Which pressure gives GaCo (CsCl type) a mean nearest-neighbour distance of 2.417 Å, within 0.003 Å? Calculations with WC, carried out in GPAW, settle this. No settings other than 0, 5, 10, 15 and 20 GPa can be run.

The search begins at 0 GPa, which yields 2.475 Å. The value so far is too high. It is known that pressure usually brings the atoms closer together. The next run therefore uses 5 GPa, which gives 2.456 Å. A linear estimate from the last two results points to about 15.3 GPa. The closest setting that can be used is 15 GPa. It yields 2.423 Å. Since the last step fell short, the setting is pushed further to 20 GPa. The result is 2.409 Å. The neighbouring settings 15 GPa and 20 GPa bracket the target of 2.417 Å. Neither result lies within the tolerance. The closer of the two is 15 GPa, with 2.423 Å. A straight line between the two results reaches the target at about 17.1 GPa.